**Matching a required shear modulus within crystals of space group F-43m**

Goal: pick, from 12 crystals of space group F-43m, a crystal with a shear modulus of 60.6 GPa within 3.0 GPa. The shear modulus comes from MACE-MPA-0 runs in MACE, one candidate at a time.

We already know the volume per atom of each candidate from earlier calculations, listed here.

```
candidate  volume per atom (Å³)
MnAlFeNi                 11.856
TiNbRh4                  15.504
LiCr4AlS8                18.117
ScInPdPt                 17.916
MnAgPtPb                 18.565
InNiCu2                  13.879
AlCu2Ru                  12.783
MnAlNiSi                 11.442
NbNiWMo                  15.192
SiSn6O8                  19.012
CaMgAl4O8                10.403
BaPbSO6                  16.764
```

Among crystals of space group F-43m, those with a larger volume per atom mostly have a lower shear modulus, according to earlier results. We use this to choose the next candidate.

The first candidate is BaPbSO6, with a shear modulus of 14.2 GPa. The value undershoots, so we select MnAlNiSi, whose volume per atom of 11.442 Å³ is smaller. This gives 62.2 GPa. This crystal satisfies the target of 60.6 GPa within the tolerance, and the search closes after two runs.